This search looks for the share of Ge replaced by Si that gives PdGe (Pnma) a lattice parameter a of 5.76 Å, with a tolerance of 0.01 Å. All runs use PBEsol in VASP 6.6.1. The available settings are limited to 0, 25, 50, 75 and 100 %.

At 75 %, the first result is 5.64 Å. The first value falls short of the target. A run at 50 % is needed to show the direction and yields 5.67 Å.

The last step went the right way but not far enough, so the next run is at 25 %. It gives 5.73 Å. Since the target was not yet reached, the search goes further to 0 %, which gives 5.76 Å. The value is close enough to the target, so no further run is needed. The search took four runs.